# Finding a target Debye temperature among crystals of four elements

The question was which of 13 crystals of four elements comes to a Debye temperature of 187.91 K, within 20.00 K. I calculated the Debye temperature one candidate at a time with PET-OMat-S in UPET.

The table below lists the mean nearest-neighbour distance of each candidate, taken from earlier calculations.

| candidate | structure | mean nearest-neighbour distance (Å) |
|---|---|---|
| Li2VCo3O8 | R3m | 1.832 |
| Ti2Co3PtSi2 | Pm | 2.389 |
| CoCuSnBi | P3m1 | 2.588 |
| Co4NiCu2Ru | P2/m | 2.517 |
| Mg3Zn5Cd2Te10 | Pm | 2.726 |
| Ba2LaAl3O9 | P-3m1 | 2.110 |
| YSc4Al2N7 | Cm | 2.111 |
| Al9CdCoMo | P-6m2 | 2.612 |
| NiPdPt2Si4 | Pm | 2.388 |
| Y2Pt2SiTe | R3m | 2.720 |
| MgCu2SiSe4 | I-42m | 2.388 |
| CoPd3Pt4Si8 | Pm | 2.398 |
| FePdSiGe | P2_1 | 2.371 |

Among crystals of four elements, a larger mean nearest-neighbour distance has mostly gone with a lower Debye temperature in earlier results, which helped decide which candidate to try.

To begin with I took CoPd3Pt4Si8, which gave 339.67 K. That is too high, so next I took a crystal with a larger mean nearest-neighbour distance: Al9CdCoMo, whose mean nearest-neighbour distance is 2.612 Å. It gave 273.58 K. This was too high, which called for a larger mean nearest-neighbour distance. I chose Mg3Zn5Cd2Te10 at 2.726 Å, and the result was 191.15 K. This is therefore the crystal the search was meant to find, reached after three runs.